At which biaxial strain in the (001) plane does the in-plane stress of GePb4C3 (P-4m2) reach 1.6 GPa, to within 0.2 GPa? We answer this with PBEsol calculations in CP2K. We can run the calculations at -2, -1, +1 and +2 %, and at no other settings.

We start at +1 % and obtain 0.9 GPa.
So far the result is too low, and more stretching needs more tensile stress. That points to +2 % as the next setting. It gives 1.7 GPa.
That is close enough to the target of 1.6 GPa, and the search stops.